The goal is the biaxial strain in the (0001) plane that brings the volume per atom of SnS2 (CdI2 type) to 21.64 Å³, with a tolerance of 0.02 Å³. The runs use LDA in VASP 6.6.1. For this question, the workflow performs runs at -1, -0.5, 0, +0.5 and +1 % and at no intermediate setting.

We start at 0 % and obtain 21.75 Å³. Because stretching a crystal usually gives it more volume, a result that is too high points to −0.5 % as the next setting. That run gives 21.64 Å³. This value falls within the tolerance, and the search concludes.